Calculations with r2SCAN in the unnamed code are used to find the pressure that brings the volume per atom of HfTi2Pb3O9 (Cmmm) to 12.285 Å³ within 0.070 Å³. Only the following settings can be evaluated: 0, 3, 6 and 12 GPa.

An initial run is made at 3 GPa and gives 12.669 Å³.

With the result too high, the next setting is chosen on the side indicated by physics: pressure lowers the volume per atom. The run at 6 GPa returns 12.476 Å³.

The last step went in the right direction but not far enough. The next run, at 12 GPa, gives 12.137 Å³.

The neighbouring settings 6 GPa and 12 GPa give results on either side of 12.285 Å³, and both miss the tolerance. The best available setting is therefore 12 GPa, with 12.137 Å³. On a straight line between the two results, the target corresponds to about 9.4 GPa.